# A target effective electron mass among crystals that contain scandium

Among 10 crystals that contain scandium, we look for an effective electron mass of 0.216 mₑ, within 0.030 mₑ. Calculations with AM05 in SIESTA 5.4.2 handle one candidate at a time. Each candidate's band gap is already known from past calculations. The table gathers them in one place.

```
candidate   structure  band gap (eV)
LaY2ScO6           R3          4.304
ScGaO3            R3c          3.707
La2YScO6           R3          4.404
ScInN2           P3m1          1.552
La2ScAlO6       P-6m2          3.288
ScAgO2       P6_3/mmc          2.180
La3ScO6            R3          4.028
Sc2AlGa3N6         Cm          2.437
CuScO2       P6_3/mmc          2.452
ScGa3O6            R3          3.138
```

Among crystals that contain scandium, a larger band gap usually goes with a larger effective electron mass. The search uses this as a guide.

The search opens with ScGa3O6. Its effective electron mass is 0.306 mₑ.

This is above the target. A candidate with a smaller band gap should help, and CuScO2 has one, at 2.452 eV. Its result is 1.043 mₑ.

With CuScO2, the value went the wrong way. The band gap clearly does not tell the whole story. We continue. To bring the value down, ScAgO2 is next, as its band gap is smaller (2.180 eV). The result is 0.569 mₑ.

The result is too high. The next pick is ScInN2, with a smaller band gap of 1.552 eV. It returns 0.211 mₑ.

This crystal is the one the search was looking for.